Here the search runs over 11 crystals that contain aluminium. The aim is a minimum direct gap of 7.867 eV, within 0.100 eV, and each candidate is calculated separately with revPBE in GPAW. The structures used here are not relaxed with the present method but had been relaxed earlier with PBE. The following table lists the known mean atomic mass of every candidate.

```
candidate    structure  mean atomic mass (u)
AlInAsP           Pmm2                  61.9
SrHfAl2O6          R32                  41.6
Al3Ga2As3P2       Imm2                  50.7
GaAlSb2            R3m                  85.1
HfAl2PbO6         Imm2                  53.6
AlF3              R-3c                  21.0
Al4Sb3As         P-4m2                  68.5
LaLuAl2O6        P-3m1                  46.4
AlGa2InP4           Cm                  50.6
LuYAl2O6         I-42m                  41.4
AlInP2             R3m                  50.9
```

Among crystals that contain aluminium, a higher mean atomic mass has mostly gone together with a smaller minimum direct gap in earlier results, and the search makes use of this. Starting with AlGa2InP4, we find a minimum direct gap of 1.121 eV. Since the value is too low, the next candidate is AlF3, with a lower mean atomic mass of 21.0 u. Its result is 7.804 eV. The result meets the target of 7.867 eV within the tolerance, and this crystal is the one sought.